# Finding the strain along [001] under uniaxial stress that gives LiI (rock salt) a chosen density

For LiI (rock salt), we search for the strain along [001] under uniaxial stress that gives a density of 4.352 g/cm³, within 0.005 g/cm³, using PBEsol as implemented in Quantum ESPRESSO. We compute this quantity only at -2, -1, 0, +1 and +2 %.

The first run, at +1 %, gives 4.303 g/cm³.

So far the value is too low. The known trend that stretching a crystal usually lowers its density points toward -1 %, and the run there produces 4.351 g/cm³. With this value inside the tolerance around the target of 4.352 g/cm³, the search concludes.